### Screening crystals of space group Pmn2_1 by minimum direct gap

There are 11 crystals of space group Pmn2_1 to choose from. We want one whose minimum direct gap is 0.54 eV, to within 0.06 eV. The minimum direct gap is calculated for each candidate in turn, with VASP at the r2SCAN+rVV10 level. The geometries come from an earlier relaxation with rev-vdW-DF2.

We list the mean atomic mass of each candidate, which is already known.

| candidate | mean atomic mass (u) |
|---|---|
| GeSnO2 | 55.8 |
| GePbSeS | 97.7 |
| W2TeS3 | 98.6 |
| SnPbTeS | 121.4 |
| SnPbTe2 | 145.3 |
| Sn2AsBr | 98.1 |
| GeSnSe2 | 87.3 |
| PbO | 111.6 |
| Mo2Te3Se | 108.9 |
| Ge2BrN | 59.8 |
| GeSnS2 | 63.9 |

The choice is guided by earlier results for crystals of space group Pmn2_1. They show that a higher mean atomic mass mostly comes with a smaller minimum direct gap.

The search begins with GeSnO2, which gives 2.45 eV.

Above target. The next choice is SnPbTeS, with a higher mean atomic mass of 121.4 u. Its result is 0.93 eV.

A straight line through the last two results puts the target at a mean atomic mass of about 138.2 u. Of the remaining candidates, SnPbTe2 comes nearest (145.3 u). It gives 0.56 eV.

This is the crystal the search was after. It took three runs to find it.